At which shear strain between [010] and [100] does the effective hole mass of PbSO3 (P2_1/m) reach 2.930 mₑ, within 0.020 mₑ? LAK calculations in VASP answer this. Only 0, +1.2, +2.4 and +3.6 % are available as settings for the runs.

A first run at 0 % returns 3.100 mₑ. The run at the extreme setting returns a value above the target. This leaves settings on one side only, and the next candidate there is +2.4 %. It yields 2.921 mₑ. We accept this result, since it falls within the tolerance around the target 2.930 mₑ. The search ends after two runs.